We sought which of 10 crystals that contain aluminium has a minimum direct gap of 0.7 eV, within 0.1 eV, calculating the minimum direct gap one candidate at a time with r2SCAN in GPAW 26.7.0.

Table entries below give the mean nearest-neighbour distance of each candidate as known from earlier calculations.

| candidate | structure | mean nearest-neighbour distance (Å) |
|---|---|---|
| BaTiAl2O6 | P4/mmm | 1.9866 |
| AlN | zinc blende | 1.8956 |
| Al2GaSb2As | P3m1 | 2.5597 |
| AlIn5N6 | P31m | 2.0438 |
| CaAl2C2 | P-3m1 | 2.1853 |
| Al3InAs2P2 | Pmm2 | 2.4298 |
| AlIn7As8 | Pmm2 | 2.5916 |
| AlIn2SbAs2 | I-4m2 | 2.6039 |
| AlGaInAs3 | Cm | 2.4832 |
| AlBPN | P3m1 | 1.7722 |

Earlier results for crystals that contain aluminium show that those with a larger mean nearest-neighbour distance mostly have a smaller minimum direct gap. This guides the choice among the candidates.

1. For the first candidate, AlIn2SbAs2, the calculation gives 0.5 eV.
2. Being too low, this led us to a candidate with a smaller mean nearest-neighbour distance, namely Al2GaSb2As (2.5597 Å), for which the calculation gives 0.7 eV.

This crystal is therefore the one that was looked for, and the search ends after two runs.